We look for the pressure at which ZrTaSiC (R3m) has a lattice parameter c of 19.937 Å (to within 0.020 Å), using PET-OMAD-S in UPET 0.3.1. Runs can be performed at 0, 4, 8 and 16 GPa, but not at any intermediate setting.

At 4 GPa, the first result is 20.075 Å. The result so far is too high. Since pressure usually shortens the lattice parameters, we move to 16 GPa, which gives 19.750 Å. Drawing a straight line through the latest two points puts the target near 9.1 GPa. At 8 GPa, the closest setting, the result is 19.944 Å. That result meets the target of 19.937 Å within the tolerance, and we stop after three runs.